I searched for the share of S replaced by Te at which the longitudinal speed of sound of CdS (wurtzite) comes to 3.53 km/s, with a tolerance of 0.05 km/s, running PBEsol in VASP 6.6.1. The only settings I can do runs at are 0, 25, 50, 75 and 100 %.

I started at 25 % and got 3.80 km/s. That is too high, and one run doesn't tell me which way to go, so I made a second run at 50 %. It gives 3.52 km/s. That is within the tolerance, so I stopped there.